Target: a formation energy of -0.36 eV/atom, within 0.06 eV/atom, among 12 crystals that contain gallium. Each candidate is calculated in turn with r2SCAN in VASP. The mean atomic mass of each candidate is already known:

```
candidate             mean atomic mass (u)
La2Sc2Ga2InN7 (Imm2)                    51
Sc2AlGaN4 (P3m1)                        30
AlGa3InP5 (R3m)                         51
Ga3In3Sb2As4 (Cm)                       91
BaGa2Te4 (Cccm)                        112
GaHO2 (Pmn2_1)                          26
Ga3InP4 (P-43m)                         56
Sc4GaN5 (R-3m)                          32
Ga6Sb2P3N (P3m1)                        64
AlGa5N6 (R3)                            38
LiGa2Pd (Heusler)                       63
Al3Ga2InAs5P (Cm)                       62
```

The choice is guided by earlier results for crystals that contain gallium: where the mean atomic mass is higher, the formation energy is mostly higher as well. The first candidate is GaHO2, with a formation energy of -1.73 eV/atom. This is too low, so a crystal with a higher mean atomic mass is next: Ga3In3Sb2As4, at 91 u. It gives -0.32 eV/atom. With the target of -0.36 eV/atom met within tolerance, this crystal ends the search. In total, two runs were made.